Task: search 10 crystals of four elements for a formation energy of -2.52 eV/atom within 0.07 eV/atom, running PBEsol in VASP 6.6.1 for one candidate at a time. Start from mean nearest-neighbour distance, known for each candidate from earlier calculations.

| candidate | structure | mean nearest-neighbour distance (Å) |
|---|---|---|
| Ti2W2SiGe | P4mm | 2.57 |
| Co2Ni2RuSi10 | I4mm | 2.31 |
| Zr3HfTiN5 | Cm | 2.21 |
| Ti2NbCN2 | Immm | 2.13 |
| Zn2Al3GaO8 | R-3m | 1.93 |
| Na2Mn2BiAs | P4mm | 2.76 |
| VW3Si7Ge | Cm | 2.58 |
| HfW5CN5 | P3m1 | 2.12 |
| Al3In5As4P4 | Cm | 2.47 |
| Al2Ga2BiAs3 | Fmm2 | 2.49 |

Use the trend found earlier for crystals of four elements: a larger mean nearest-neighbour distance mostly means a higher formation energy. We start with Zr3HfTiN5: -1.94 eV/atom. Too high, so the next pick has a smaller mean nearest-neighbour distance: HfW5CN5, 2.12 Å, giving -0.23 eV/atom. With HfW5CN5, the result departs from the target despite the rule of thumb. Mean nearest-neighbour distance is therefore not everything, and we proceed. To bring the value down, we choose a smaller mean nearest-neighbour distance. Zn2Al3GaO8 has 1.93 Å and gives -2.52 eV/atom. This is the crystal sought, found after three runs.